For Fe (hcp), find the biaxial strain in the (10-10) plane at which the volume per atom comes to 10.58 Å³ within 0.02 Å³. Each run is a calculation with SevenNet-0 in SevenNet 0.13.0. At settings other than 0, +0.75, +1.5 and +2.25 %, no runs are possible.

Starting at 0 %, the result is 10.25 Å³. Known from physics: stretching a crystal usually gives it more volume. With the current value too low, the search moves to +0.75 % and obtains 10.34 Å³. Next comes +2.25 %, the available setting nearest to +2.75 %, where a straight line through the last two runs reaches the target. It gives 10.57 Å³. Since this lies within the tolerance of the target value, no further runs are needed.

Each run mentioned above appears in the following table, in the order it was made.

\begin{tabular}{lr}
\hline
strain (\%) & volume per atom (Å³) \\
\hline
0 & 10.25 \\
0.75 & 10.34 \\
2.25 & 10.57 \\
\hline
\end{tabular}